A target Young's modulus among crystals of space group Cm

Which of 9 crystals of space group Cm has a Young's modulus of 51.8 GPa, within 5.0 GPa, is determined by calculating the Young's modulus for one candidate at a time with MACE-MPA-0+D3(BJ) in MACE 0.3.16. Listed below is the volume per atom of every candidate, as known from earlier calculations.

| candidate | volume per atom (Å³) |
|---|---|
| In6Te2Se3S | 31.43 |
| ScAl2InS6 | 20.42 |
| YAl2InO6 | 12.50 |
| Sn4Se5S3 | 24.31 |
| Ga4TeSeS2 | 24.24 |
| MgBeCd2Te4 | 30.98 |
| Hg5Te3Se2 | 33.06 |
| Zn2Al2GaInO8 | 10.88 |
| Hf4Se7S | 23.58 |

For crystals of space group Cm, earlier results indicate that the Young's modulus is mostly lower where the volume per atom is larger. Candidates are chosen accordingly.

1. For Zn2Al2GaInO8, the first candidate, a Young's modulus of 177.7 GPa is obtained.
2. A larger volume per atom is sought because the last value is too high. The candidate MgBeCd2Te4 (30.98 Å³) is taken and gives 37.0 GPa.
3. As the last value lies below the target, Sn4Se5S3, with a smaller volume per atom of 24.31 Å³, follows. It yields 49.0 GPa.

This is the crystal that was looked for. The search is concluded after three runs.